# Adjusting the pressure to set the lattice parameter a of ZnGa2Ni (P-3m1)

For ZnGa2Ni (P-3m1), the question is which pressure brings the lattice parameter a to 3.755 Å, within 0.005 Å. Runs with PBEsol in the unnamed plane-wave code settle it. For this question the available settings are 0, 2, 4 and 6 GPa, and the answer must be drawn from among them.

At 0 GPa, the starting point, the result is 3.850 Å.

It helps here to recall that pressure usually shortens the lattice parameters. The value obtained so far is too high, so the next run uses 2 GPa, on the side this indicates, and yields 3.815 Å.

Drawing a straight line through the last two results, we expect the target at about 5.4 GPa. The closest setting we can use is 6 GPa. It gives 3.756 Å.

The run at 6 GPa, giving 3.756 Å, meets the target of 3.755 Å. In all, three runs were needed.